The task is to locate the share of Fe replaced by Ru at which FeSn (P6/mmm) reaches a density of 9.01 g/cm³, with a tolerance of 0.05 g/cm³. Calculations were done with PBEsol in the unnamed code. Runs are available only at 0, 33.3, 66.7, 83.3 and 100 %.

A first calculation at 83.3 % returns 9.24 g/cm³. Since the value is too high and the direction is not yet known, a second run was made at 66.7 %. It gives 9.03 g/cm³. That is within tolerance of the target, so the search stops here.